Finding the pressure that gives RbPbCl3 (cubic perovskite) the wanted density

The question is at which pressure the density of RbPbCl3 (cubic perovskite) reaches 3.85 g/cm³, within 0.01 g/cm³. I answer it with PBE calculations in VASP. I can run the calculation at 0, 0.5, 1 and 2 GPa and at no other setting.

The first run, at 0 GPa, gives 3.57 g/cm³. The value so far is too low. Since pressure raises the density, I moved to 0.5 GPa, which gave 3.65 g/cm³. The straight line through the last two results meets the target at about 1.75 GPa. At 2 GPa, the closest setting, the result is 3.85 g/cm³. This is close enough to the target of 3.85 g/cm³, and the search ends after three runs.